# Exercise: setting the minimum direct gap of Ce3ZrO8 (C2/m) by changing the pressure

In this exercise, we look for the pressure at which Ce3ZrO8 (C2/m) has a minimum direct gap of 2.29 eV, to within 0.01 eV. The calculations use PBE in CP2K 2026.2. The structures used here come from an earlier relaxation with PBEsol. The settings you can choose from are 0, 5, 10 and 20 GPa, and nothing in between can be run.

We start at 0 GPa and get 2.14 eV. With 10 GPa, the next run gives 2.29 eV. This is the only direction left, because the first run used the last setting at one end of the range and its value was too low. That meets the target of 2.29 eV within the tolerance, and the search ends.